Selection from films with (110) faces by electron affinity

Calculations with rSCAN in GPAW 26.7.0 are made one candidate at a time to find which of 11 films with (110) faces has an electron affinity of 4.41 eV, within 0.10 eV. The geometries used here had been relaxed with PBEsol.

Previously calculated values of band gap are as follows.

\begin{tabular}{lrrr}
\hline
candidate & crystal structure & film & band gap (eV) \\
\hline
Na2Te(110) & antifluorite & 10.2 Å & 2.56 \\
AlP(110) & zinc blende & 5.8 Å & 0.59 \\
LiCl(110) & rock salt & 12.6 Å & 5.82 \\
SiGe(110) & zinc blende & 15.7 Å, H-capped & 1.09 \\
ZnSnAs2(110) & I-42d & 4.1 Å & 1.09 \\
LiH(110) & rock salt & 7.0 Å & 3.37 \\
GaP(110) & zinc blende & 13.5 Å & 1.22 \\
Ge(110) & Ia-3 & 4.9 Å, H-capped & 1.69 \\
GeS2(110) & I-42d & 9.8 Å & 2.26 \\
GaCuSe2(110) & I-42d & 4.0 Å & 2.11 \\
CdTe(110) & zinc blende & 11.4 Å & 1.72 \\
\hline
\end{tabular}

Earlier results for films with (110) faces show that a larger band gap mostly comes with a smaller electron affinity. This trend guides the choice of candidates. First, Ge(110) is calculated. Its electron affinity is 3.37 eV. With the result too low, the search turns to a smaller band gap. AlP(110), with 0.59 eV, gives 5.26 eV. Since the value exceeds the target, a crystal with a larger band gap is chosen next. This is GaP(110), at 1.22 eV, which gives 4.42 eV. This lies inside the tolerance, which identifies this crystal as the one sought.